Which of 11 films that contain rhenium has a surface energy of 0.703 J/m², within 0.100 J/m²? Candidates are calculated one at a time with PBE using Quantum ESPRESSO. The table below lists the mean nearest-neighbour distance of each candidate. These values come from earlier calculations.

| candidate | crystal structure | film | mean nearest-neighbour distance (Å) |
|---|---|---|---|
| Ta2RuRe(110) | Heusler | 4.5 Å | 2.6065 |
| ZrRe2(10-10) | P6_3/mmc | 4.6 Å | 2.6522 |
| RuRe(10-10) | P-3m1 | 4.8 Å | 2.6180 |
| ReTeS(001) | F-43m | 15.3 Å | 2.4854 |
| Sr2CoReO6(100) | I4/m | 5.6 Å | 1.9224 |
| ReW4(100) | C2/m | 12.9 Å | 2.6302 |
| ReP3(001) | Pnma | 5.2 Å | 2.2835 |
| Ni4ReMo(100) | C2/m | 15.3 Å | 2.5211 |
| NbReSi4(100) | C2/m | 15.8 Å | 2.5470 |
| ReWB(110) | Fmmm | 4.0 Å | 2.2677 |
| RhRe(110) | P4/mmm | 7.6 Å | 2.5605 |

The choice of candidate relies on earlier results for films that contain rhenium. In those results, the surface energy is mostly higher where the mean nearest-neighbour distance is larger. For Ta2RuRe(110), the first candidate, the surface energy is 2.474 J/m². The result is above the target. The next candidate should have a smaller mean nearest-neighbour distance. That is ReWB(110), at 2.2677 Å, which gives 3.125 J/m². The result for ReWB(110) moved away from the target, against the rule of thumb. So the mean nearest-neighbour distance is not all that counts. The search goes on. We are above the target and move to Sr2CoReO6(100), whose mean nearest-neighbour distance of 1.9224 Å is smaller. This gives 0.672 J/m². This matches the target of 0.703 J/m² within the tolerance. The search ends with this crystal.